Finding a crystal with the required maximum gap near the Fermi level among tin-doped crystals

Problem: which of the 17 tin-doped crystals has a maximum gap near the Fermi level of 1.88 eV, to within 0.20 eV? The maximum gap near the Fermi level is calculated with r2SCAN in VASP 6.6.1, one candidate at a time. We begin with the change in volume per atom of each candidate, known from earlier calculations.

| candidate | crystal structure | defect | change in volume (%) |
|---|---|---|---|
| Ga2B3N5 | Cm | Sn-doped, cell of 30 atoms | 3.118 |
| GaAlN2 | P3m1 | Sn-doped, cell of 36 atoms | 2.721 |
| AlGa2In2P5 | Cm | Sn-doped, cell of 30 atoms | 0.548 |
| InF3 | R-3c | Sn-doped, cell of 32 atoms | 1.230 |
| Al2In3As5 | Imm2 | Sn-doped, cell of 30 atoms | 1.038 |
| Sc3InN4 | I4/mmm | Sn-doped, cell of 32 atoms | −0.408 |
| GaBO3 | R-3c | Sn-doped, cell of 40 atoms | 4.198 |
| SiO2 | P3_221 | Sn-doped, cell of 27 atoms | 4.339 |
| AlInSbAs | P3m1 | Sn-doped, cell of 36 atoms | 1.732 |
| Si3Ge | P-3m1 | Sn-doped, cell of 32 atoms | 1.592 |
| GaInN2 | P3m1 | Sn-doped, cell of 36 atoms | 0.489 |
| Al5Ga3N8 | Pm | Sn-doped, cell of 32 atoms | 3.501 |
| AlGaAg2Se4 | I-4 | Sn-doped, cell of 32 atoms | 2.607 |
| YSc4N5 | C2/m | Sn-doped, cell of 30 atoms | −0.007 |
| Ba2NbFeO6 | Fm-3m | Sn-doped, cell of 40 atoms | −0.234 |
| AlGa4As5 | R3m | Sn-doped, cell of 30 atoms | 2.699 |
| Al3As2P | I-4m2 | Sn-doped, cell of 30 atoms | 1.071 |

Earlier results suggest that, for tin-doped crystals, a larger change in volume per atom usually comes with a larger maximum gap near the Fermi level, so we choose accordingly. First, Sn-doped Ba2NbFeO6: 0.63 eV. Too low, so Sn-doped Al3As2P is tried next, with its larger change in volume per atom of 1.071 %. Result: 1.74 eV. This is the crystal we were looking for, so the search ends here.